Which of 11 crystals that contain aluminium has a band gap of 1.80 eV, within 0.10 eV? The band gap is calculated with MVS in VASP 6.6.1, one candidate at a time. The geometry of each crystal was taken from a previous relaxation with r2SCAN. The following table gives the known mean atomic mass for each candidate.

| candidate | structure | mean atomic mass (u) |
|---|---|---|
| TiAlCoRu | F-43m | 59 |
| AlSb | wurtzite | 74 |
| Al2O3 | R-3c | 20 |
| GaAlP2 | Pmn2_1 | 40 |
| Al2GaIn2P5 | R3m | 51 |
| AlAs | zinc blende | 51 |
| Al4Sb3N | Cm | 61 |
| AlCdAsSe | R3m | 73 |
| Mn2AlCo4Ge | P4/mmm | 56 |
| ZnAlNO | Pmc2_1 | 31 |
| Al2GaIn2Sb5 | R3m | 96 |

The choice is guided by earlier results for crystals that contain aluminium, in which a higher mean atomic mass mostly comes with a smaller band gap.

First, Al2GaIn2Sb5 is calculated. The result is 1.16 eV.

This is too low, so the next candidate should have a lower mean atomic mass: AlSb, with 74 u. It gives 1.77 eV.

This is the crystal we were looking for, so the search ends here.